Which of 10 crystals that contain lutetium has a volume per atom of 24.595 Å³, within 0.500 Å³? The candidates are calculated one by one with PBE in VASP. The table below lists the candidates together with their mean atomic masses, which are already known.

| candidate | mean atomic mass (u) |
|---|---|
| LuS (rock salt) | 103.5 |
| Lu5Mn6Co13 (R-3m) | 82.1 |
| LuMnCoO4 (R3m) | 50.4 |
| Lu2Y2S3O3 (C2) | 67.2 |
| LuTe (NiAs type) | 151.3 |
| Lu2Ni12AsP6 (Pm) | 62.6 |
| RbLuO2 (R-3m) | 73.1 |
| LaLuS3 (P2_1/m) | 82.0 |
| LuAuSeS (R3m) | 120.7 |
| LuAl8Fe4 (I4/mmm) | 47.2 |

Within crystals that contain lutetium, earlier results show a larger volume per atom mostly accompanying a higher mean atomic mass, which guides the selection. A first calculation for LuMnCoO4 yields 12.153 Å³. This is too low, so a crystal with a higher mean atomic mass is taken next: LuAuSeS, whose mean atomic mass is 120.7 u. It gives 24.484 Å³. The result matches the target of 24.595 Å³, so this is the crystal that was looked for.